Here we go through 12 silicon-doped crystals, calculating the substitution energy of one at a time with PBE in VASP 6.6.1, until one reaches 3.790 eV within 0.100 eV.

For each candidate the change in volume per atom is already known from earlier calculations:

```
candidate	crystal structure	defect	change in volume (%)
GaB2P3	I-4m2	Si-doped, cell of 30 atoms	0.094
Al6Sb3As2P	P3m1	Si-doped, cell of 48 atoms	-1.298
Al2Ga2P3N	C2	Si-doped, cell of 32 atoms	4.556
CdPd5As	P4/mmm	Si-doped, cell of 28 atoms	-0.804
MgAgSb	P4/nmm	Si-doped, cell of 24 atoms	-2.030
GaInP2	R3m	Si-doped, +1.5% biaxial strain in the (0001) plane, cell of 28 atoms	0.292
Li2PtSb	F-43m	Si-doped, cell of 32 atoms	-2.135
Al4Sb2AsP	R3m	Si-doped, cell of 32 atoms	0.418
AlIn5As4P2	Pm	Si-doped, cell of 24 atoms	-0.448
YAlInN3	P3m1	Si-doped, cell of 24 atoms	10.631
Al2Cu	CdI2 type	Si-doped, cell of 27 atoms	-0.813
B6P	R-3m	Si-doped, cell of 28 atoms	4.159
```

Among silicon-doped crystals, a larger change in volume per atom has in earlier results mostly gone with a higher substitution energy, and we use this to pick the next candidate. For Si-doped GaInP2, the first candidate, the substitution energy is 1.560 eV. We need a higher value, so we choose Si-doped B6P with its larger change in volume per atom of 4.159 %. It gives 3.730 eV. With 3.730 eV, Si-doped B6P meets the target of 3.790 eV, after two runs.